We search for the biaxial strain in the (001) plane at which the mean nearest-neighbour distance of Ti8CN7 (Cmmm) reaches 2.1071 Å within 0.0009 Å, computing each run with r2SCAN in VASP 6.6.1. We restrict the calculations to the settings 0, +1, +2 and +3 %, since the setup admits no others.

We start at +3 % and obtain 2.0989 Å. The first run uses the outermost setting and returns a value that is too low, so every remaining candidate lies on one side of it. The next run uses +2 % and gives 2.1076 Å. The value falls within the tolerance. We stop the search. Exactly 2.1071 Å would follow at about +2.06 %, by interpolation between the runs.